The strain along [010] under uniaxial stress is varied until the calculated density of IrMo (Pmma) comes within 0.006 g/cm³ of 15.859 g/cm³. All runs use SevenNet-0 in SevenNet 0.13.0. Runs are restricted to the settings -2, -1, 0, +1 and +2 %.

At 0 %, the first run yields 15.911 g/cm³. At this stage the result was too high. It is known that stretching a crystal usually lowers its density. Accordingly, the search moved to +1 %, where the calculated value was 15.880 g/cm³. Drawing a straight line through the two latest results gives about +1.7 % for the target. The run is made at +2 %, the nearest available setting, and yields 15.857 g/cm³. As this is within the tolerance of the target value, no further runs were made. The search required three runs.